Selecting from films with (100) faces that contain mercury by surface energy

We searched 9 films with (100) faces that contain mercury for a surface energy of 0.435 J/m² within 0.010 J/m², calculating one candidate at a time with MACE-MPA-0 in MACE.

Each candidate's mean nearest-neighbour distance, from earlier calculations:

| candidate | crystal structure | film | mean nearest-neighbour distance (Å) |
|---|---|---|---|
| MgHg2(100) | I4/mmm | 3.9 Å | 2.9950 |
| Mg2Hg(100) | Pnma | 6.1 Å | 2.8976 |
| MgHg4S5(100) | I-4m2 | 4.1 Å | 2.4742 |
| MgCd3HgTe5(100) | Imm2 | 7.0 Å | 2.8101 |
| Sr3Hg2(100) | P4/mbm | 4.6 Å | 3.1955 |
| Na2HgO2(100) | I4/mmm | 3.5 Å | 2.0797 |
| ZnHg2Te3(100) | Imm2 | 9.1 Å | 2.7110 |
| CdHg4S5(100) | I-4m2 | 4.2 Å | 2.5029 |
| ZnHgSe2(100) | Pna2_1 | 10.7 Å | 2.5014 |

Earlier results for films with (100) faces that contain mercury show that those with a larger mean nearest-neighbour distance mostly have a higher surface energy, which guides the choice.

First up is MgCd3HgTe5(100): 0.186 J/m². Below the target, hence Sr3Hg2(100) next, whose mean nearest-neighbour distance of 3.1955 Å is larger. Result: 0.429 J/m². That is within tolerance. This crystal is the one looked for, and the search ends.